Searching crystals that contain cadmium for a target formation energy

We are looking for a crystal among 11 crystals that contain cadmium whose formation energy is -1.034 eV/atom, give or take 0.030 eV/atom. Each candidate is calculated separately with PBEsol in Quantum ESPRESSO 7.5. Earlier calculations give the volume per atom for each of the candidates, as listed below.

```
candidate          volume per atom (Å³)
MgCdAuSn (F-43m)                  20.59
CdHg4Te5 (R3m)                    34.69
Mg2ZnCdS4 (C2/m)                  17.63
Mg2ZnCdSe4 (C2/m)                 20.33
HgCdTe2 (P6_3mc)                  34.59
Mn2CdGeO6 (P-3m1)                 11.10
ZnCdTe2 (R3m)                     31.07
Cd4Se3S (Pm-3m)                   21.51
Cd4TeSe2S (P3m1)                  28.81
ZnCd3Se4 (Pm)                     26.63
MgCdHg2Te4 (Pm)                   34.34
```

Earlier results for crystals that contain cadmium show that those with a larger volume per atom mostly have a higher formation energy. We use this to guide the choice. For Mn2CdGeO6, the first crystal we try, the result is -1.396 eV/atom. To bring the result up, we choose Mg2ZnCdSe4, whose volume per atom of 20.33 Å³ is larger. Its result is -0.819 eV/atom. From a straight line through the last two results, the target should sit at a volume per atom of about 16.89 Å³. Mg2ZnCdS4, with 17.63 Å³, is the nearest remaining candidate and gives -0.995 eV/atom. The search stops here with no hit. Judging from the results and the selection rule, the volume per atom of the wanted crystal should lie between 11.10 Å³ and 17.63 Å³, and no candidate left on the list has a volume per atom in that window. For reference, the nearest value came from Mg2ZnCdS4: -0.995 eV/atom.